The strain normal to the plane of WMo3S8 (Imm2) is to be brought to -0.4 %, within 0.1 %, by varying the biaxial strain in the (010) plane. Each run is a rev-vdW-DF2 calculation in Quantum ESPRESSO. Runs are possible only at the following settings: -2, -1, +1 and +2 %.

Starting at -2 %, the result is 0.8 %.

So far the value is too high, and a crystal that is stretched in a plane usually gets thinner across it. Hence the next run uses +1 %. Result: -0.4 %. The target -0.4 % is met within the tolerance, and the search ends.